Searching cadmium-doped crystals that contain nitrogen for a given change in volume per atom

Target: a change in volume per atom of 1.93 %, with a tolerance of 0.10 %, from a pool of 13 cadmium-doped crystals that contain nitrogen. We calculate candidates one by one with PET-OMat-S in UPET 0.3.1. For each candidate, the distance to the site's neighbours is already known from earlier calculations, as listed here.

| candidate | crystal structure | defect | mean distance to neighbours (Å) |
|---|---|---|---|
| Al3Ga3PN5 | P3m1 | Cd-doped, cell of 36 atoms | 2.24 |
| ScAl3N4 | P3m1 | Cd-doped, cell of 32 atoms | 2.20 |
| Al2GaN3 | P3m1 | Cd-doped, cell of 24 atoms | 2.18 |
| InBN2 | P-4m2 | Cd-doped, cell of 32 atoms | 2.20 |
| Sc3Al2N5 | R-3m | Cd-doped, cell of 40 atoms | 2.29 |
| Sc5In3N8 | Cm | Cd-doped, cell of 32 atoms | 2.40 |
| AlN | wurtzite | Cd-doped, cell of 36 atoms | 2.20 |
| AlGaB2N4 | R3m | Cd-doped, cell of 32 atoms | 2.08 |
| GaAlN2 | P3m1 | Cd-doped, cell of 36 atoms | 2.19 |
| In3TlN4 | P3m1 | Cd-doped, cell of 32 atoms | 2.27 |
| GaN | wurtzite | Cd-doped, cell of 36 atoms | 2.21 |
| ScAlN2 | Cm | Cd-doped, +1.5% biaxial strain in the (10-10) plane, cell of 36 atoms | 2.29 |
| AlGa3In4N8 | Cm | Cd-doped, cell of 32 atoms | 2.25 |

The choice follows a trend seen for cadmium-doped crystals that contain nitrogen. Earlier results show that a larger distance to the site's neighbours mostly comes with a smaller change in volume per atom.

The first candidate is Cd-doped GaN, and its change in volume per atom comes out as 2.20 %.

Too high. We move to a larger distance to the site's neighbours and take Cd-doped AlGa3In4N8, with 2.25 Å, which gives 0.25 %.

The result falls short, so we pick Cd-doped Al3Ga3PN5, whose distance to the site's neighbours is smaller at 2.24 Å. We get 1.66 %.

After three runs, the picture is this: the rule points to a distance to the site's neighbours somewhere from 2.21 Å to 2.24 Å, and we have no untried candidate inside that range. The nearest result came from Cd-doped Al3Ga3PN5, with 1.66 %.